Goal: among 10 crystals that contain tungsten, find one with a minimum direct gap of 1.80 eV within 0.10 eV. Each candidate is calculated in turn with HSE06 using VASP.

The formation energy of each candidate is known from earlier calculations, as listed below.

| candidate | formation energy (eV/atom) |
|---|---|
| Sc3In3WO12 (R3) | −2.5898 |
| CdWS4 (I4_1/a) | −0.4127 |
| Sc3Al3WO12 (R3) | −3.1083 |
| CaWO4 (I4_1/a) | −2.6691 |
| WO3 (P4/nmm) | −2.1207 |
| AlWO4 (C2/m) | −2.5440 |
| Sc3Ga3WO12 (R3) | −2.6702 |
| W3MoO12 (I4mm) | −2.0613 |
| SrW2O6 (C2/m) | −2.3941 |
| CaWS4 (I4_1/a) | −0.9126 |

The choice is guided by earlier results for crystals that contain tungsten: where the formation energy is higher, the minimum direct gap is mostly smaller. With Sc3Al3WO12 as the starting point, the result is 5.07 eV. Since the result exceeds the target, CaWS4 follows, with a higher formation energy of −0.9126 eV/atom, and yields 1.81 eV. This is the crystal that was looked for. It meets 1.80 eV, and the search needed two runs.